The pressure at which the mean nearest-neighbour distance of Sr2PtS2O2 (Imm2) reaches 2.264 Å within 0.002 Å is sought. It is determined by PBE calculations with GPAW. Calculations can be carried out only at 0, 3, 6 and 9 GPa.

The first run, at 0 GPa, gives 2.283 Å.

It is known that pressure usually brings the atoms closer together. With the current value too high, 3 GPa was therefore chosen next, and 2.265 Å was obtained.

This is within the tolerance, and the search ends.